This workflow looks for the pressure that brings the lattice parameter c of ZnSiN2 (Pna2_1) to 4.986 Å, allowing a deviation of 0.006 Å, and answers the question with r2SCAN calculations in VASP 6.6.1. Runs are possible only at the following settings: 0, 5, 10, 15 and 20 GPa.

A first calculation at 0 GPa yields 5.025 Å. It is known that pressure usually shortens the lattice parameters. With the value so far too high, the workflow continues on the side this indicates and calculates 10 GPa, which yields 4.959 Å. The linear estimate from the last two runs is about 5.9 GPa. Taking the nearest available setting, 5 GPa, the calculation gives 4.990 Å. This result lies within the tolerance around the target of 4.986 Å, so the search stops here after three runs.